**Tuning the band gap of B2TeS2 (I4_1md) through the strain along [110] under uniaxial stress**

The task is to find the strain along [110] under uniaxial stress at which B2TeS2 (I4_1md) has a band gap of 2.492 eV, within 0.010 eV. Calculations with HSE06, run in VASP 6.6.1, provide the answer. All geometries had first been relaxed with PBE, a different method from the one used here. The available runs cover -3.6, -2.4, -1.2 and 0 % and nothing in between.

Starting from -2.4 %, the calculation gives 2.592 eV. To see which way the value moves after a first result that is too high, we add a run at -3.6 % and obtain 2.492 eV. This lies close enough to the target to end the search.